## Finding the biaxial strain in the (0001) plane that gives Li2ZrF6 (P-31m) the wanted density

The question for this entry: at which biaxial strain in the (0001) plane does the density of Li2ZrF6 (P-31m) reach 3.636 g/cm³, within 0.004 g/cm³? We answer it with PBEsol calculations in VASP 6.6.1. Runs are possible only at -1, -0.5, 0, +0.5 and +1 %.

Starting point: 0 %, which gives 3.672 g/cm³. The value so far is too high. Since stretching a crystal usually lowers its density, the next setting to try is +0.5 %, which gives 3.649 g/cm³.

The linear estimate from the two latest results is about +0.78 %. At +1 %, the nearest available setting, the result is 3.627 g/cm³. Between the neighbouring settings +0.5 % and +1 % the result passes through 3.636 g/cm³, but neither run lands within the tolerance. The nearest is +1 % with 3.627 g/cm³. A straight line between the two results puts the crossing at about +0.80 %. No setting is found.